For ScIn3O6 (R3), the goal is a mean nearest-neighbour distance of 2.1357 Å within 0.0010 Å, and PBE calculations in VASP are used to find the biaxial strain in the (0001) plane that achieves it. Because the runs could be performed only at -0.8, 0, +0.8 and +1.6 %, the search for the wanted value is restricted to these settings.

Starting at 0 %, the calculation returns 2.1273 Å.

The value so far was too low. Because stretching a crystal usually moves its atoms apart, the next run used +0.8 %, which gave 2.1360 Å.

The result falls within the tolerance, which ends the search after two runs.